## Search over biaxial strain in the (0001) plane for a target volume per atom of CdCl2 (R-3m)

This search looks for the biaxial strain in the (0001) plane that gives CdCl2 (R-3m) a volume per atom of 24.860 Å³ ± 0.050 Å³. The runs are made with PBE+D3(BJ) in VASP. Runs are possible only at -1, 0, +1 and +2 %.

The first run, at +2 %, gives 25.487 Å³. So far the value is too high. It is known that stretching a crystal usually gives it more volume. This points to 0 % as the next setting. The result is 25.009 Å³. A straight line through the last two runs reaches the target near −0.6 %. The nearest available setting is −1 %, which gives 24.746 Å³. The settings −1 % and 0 % are neighbours. The target 24.860 Å³ lies between their results. Neither result is within the tolerance. The closest is −1 %, with 24.746 Å³. A straight line between the two results reaches 24.860 Å³ at about −0.6 %.